Using LDA in GPAW 26.7.0, we calculate the effective electron mass of 11 crystals of space group I-42d one at a time until one reaches 0.185 mₑ, within 0.010 mₑ.

The next table collects the minimum direct gap for each candidate, as found in earlier calculations.

| candidate | minimum direct gap (eV) |
|---|---|
| LiGaSe2 | 2.1 |
| LiGaTe2 | 1.8 |
| LiAlTe2 | 2.2 |
| NaGaTe2 | 1.5 |
| YGaN2 | 2.6 |
| GaCuTe2 | 0.4 |
| LiInTe2 | 1.5 |
| NaGaS2 | 2.5 |
| AgGaS2 | 0.8 |
| SnS2 | 1.4 |
| GaCuS2 | 0.8 |

For crystals of space group I-42d, earlier results link a larger minimum direct gap to a larger effective electron mass in most cases. We let this steer the search. We begin the search with LiGaSe2 and obtain 0.226 mₑ. The value is too high. Next comes LiGaTe2, whose minimum direct gap of 1.8 eV is smaller, and it gives 0.468 mₑ. LiGaTe2 goes the wrong way. The rule of thumb fails here, and other factors besides the minimum direct gap matter. We need a lower value, so we choose GaCuTe2, with a smaller minimum direct gap of 0.4 eV. Its result is 0.043 mₑ. Since the value lies below the target, we move to a larger minimum direct gap and take AgGaS2, at 0.8 eV. It yields 0.121 mₑ. Too low. A larger minimum direct gap should help, so we try NaGaTe2 (1.5 eV) and get 0.176 mₑ. So this is the crystal we want. The search takes five runs in total.